Task: find the pressure at which HfTi2CN2 (Immm) has a lattice parameter c of 9.10 Å (tolerance 0.01 Å). Method: PBE, in VASP 6.6.1. Only the settings 0, 4, 8, 12 and 16 GPa are available for calculation.

Starting at 0 GPa: 9.26 Å. Result so far: too high. Known relation: pressure usually shortens the lattice parameters. Next setting accordingly: 8 GPa. Value: 9.18 Å. Estimate (straight line, last two runs): 16.0 GPa. Available setting closest to it: 16 GPa, with 9.10 Å. The target is 9.10 Å, and this result is within the tolerance. Total: three runs.

The following table gives every run above, in chronological order.

```
pressure (GPa)  c (Å)
0                9.26
8                9.18
16               9.10
```